This search covers 9 films that contain magnesium. It seeks an ionisation energy of 5.1 eV (tolerance 0.1 eV) and calculates it with PBE in VASP for one candidate at a time. Structural relaxation used a different method, PBEsol. Candidates and their band gap, known from earlier calculations:

| candidate | crystal structure | film | band gap (eV) |
|---|---|---|---|
| Mg3Zn2O5(110) | I4/mmm | 6.4 Å | 2.17 |
| Mg3H2I2Cl2(100) | – | 7 Å, I at the surface | 2.49 |
| Mg2Zn2CdS5(11-20) | R3m | 5.9 Å | 2.61 |
| MgSiO3(100) | C2/m | 10.3 Å | 3.20 |
| MgCd4Te2Se3(11-20) | R3m | 8.8 Å | 1.57 |
| MgZnCdTe3(10-10) | P6_3mc | 11.6 Å | 1.61 |
| MgGeN2(11-20) | R-3m | 5.9 Å | 0.84 |
| Mg2Si2SO5(100) | – | 12 Å, S at the surface | 2.55 |
| LiMgN(001) | Pnma | 10.0 Å | 0.42 |

Guide for films that contain magnesium, from earlier results: a larger band gap mostly comes with a higher ionisation energy. First: Mg3Zn2O5(110), with an ionisation energy of 4.9 eV. Below the target. A larger band gap is tried with Mg2Si2SO5(100) (2.55 eV), which gives 5.9 eV. The last two results, on a straight line, call for a band gap near 2.25 eV. Mg3H2I2Cl2(100) comes closest with 2.49 eV and gives 5.6 eV. Outcome: no match. The results and the search rule set a window for band gap from 2.17 eV to 2.49 eV. No untried candidate lies in the window. The closest result was 4.9 eV, for Mg3Zn2O5(110).